We looked for a crystal among 14 crystals of space group Pmmn whose Fermi velocity is 9.35 ×10⁵ m/s, with a tolerance of 0.30 ×10⁵ m/s. Each candidate was calculated in turn with PBEsol in VASP 6.6.1. Earlier calculations give us the volume per atom of each candidate, listed in the following table.

```
candidate  volume per atom (Å³)
NiCu                      10.82
CoSi                      10.88
ZrTi                      19.64
NaCd                      24.08
AlCu                      13.22
CoCu                      10.84
CoPd                      12.68
AgPt                      15.71
AlAg                      16.09
NaMg                      27.14
CuAg                      14.19
CuRh                      12.65
AgPd                      15.53
CuIr                      13.05
```

To pick candidates, we used a trend from earlier results for crystals of space group Pmmn. There, a larger volume per atom mostly comes with a higher Fermi velocity. We started with NiCu, which gives 2.30 ×10⁵ m/s. This is lower than we want, so we went to NaCd, whose volume per atom of 24.08 Å³ is larger. We get 9.39 ×10⁵ m/s. This crystal fits the target of 9.35 ×10⁵ m/s, and the search ends after two runs.